For CrFe4SiB2 (I4/mcm), the pressure is varied until the net spin moment per atom reaches 0.715 μB, within 0.005 μB. Each value comes from PBE in VASP 6.6.1. Structures come from an earlier relaxation with PBEsol. The calculations can be run at 0, 2.5, 5 and 10 GPa and at no other settings.

A first run at 0 GPa yields 0.765 μB. 5 GPa is tried next and gives 0.718 μB. It was the only direction left, because the first run used an extreme setting and its value was too high. This meets the target of 0.715 μB within tolerance, and the search ends after two runs in total.